### Target effective electron mass for SiO2 (Fd-3m): scan of strain along [001] under uniaxial stress

Which strain along [001] under uniaxial stress gives SiO2 (Fd-3m) an effective electron mass of 1.519 mₑ within 0.010 mₑ? Runs with PBE in SIESTA 5.4.2 answer this. Of all settings, only 0, +1.2, +2.4 and +3.6 % can be used for runs.

First run at 0 % gives 1.701 mₑ.

+2.4 % is tried next, as the first run, made at the outermost setting, came out too high and left settings on one side only. Result: 1.512 mₑ. The search is complete after two runs, as this result lies within tolerance.